Screening crystals that contain mercury by longitudinal speed of sound

Which of 9 crystals that contain mercury has a longitudinal speed of sound of 3.345 km/s, within 0.050 km/s? We calculate the longitudinal speed of sound one candidate at a time with Stillinger-Weber in LAMMPS.

Earlier calculations give the mean nearest-neighbour distance for each candidate, as the table lists.

```
candidate	mean nearest-neighbour distance (Å)
Hg7Te5S2 (Cm)	2.66
Hg4TeS3 (Cm)	2.57
ZnCd2HgSe4 (Cm)	2.54
Cd3HgTe2Se2 (Pmm2)	2.70
Zn2HgTeS2 (P3m1)	2.45
Zn3Cd2HgS6 (P1)	2.39
Hg2SeS (P-4m2)	2.57
ZnHg3Te2S2 (Cm)	2.54
Hg4SeS3 (Cm)	2.55
```

The search relies on earlier results for crystals that contain mercury, in which a larger mean nearest-neighbour distance mostly comes with a lower longitudinal speed of sound.

For ZnHg3Te2S2, the first candidate, we get 3.421 km/s.

To bring the value down, we take Hg4SeS3, a crystal with a larger mean nearest-neighbour distance of 2.55 Å. The result is 3.461 km/s.

The result for Hg4SeS3 moves away from the target, against the rule of thumb, so mean nearest-neighbour distance does not decide everything. We continue the search. To bring the value down, we take Hg4TeS3, a crystal with a larger mean nearest-neighbour distance of 2.57 Å. The result is 3.326 km/s.

The result identifies this crystal as the one sought, which completes the search.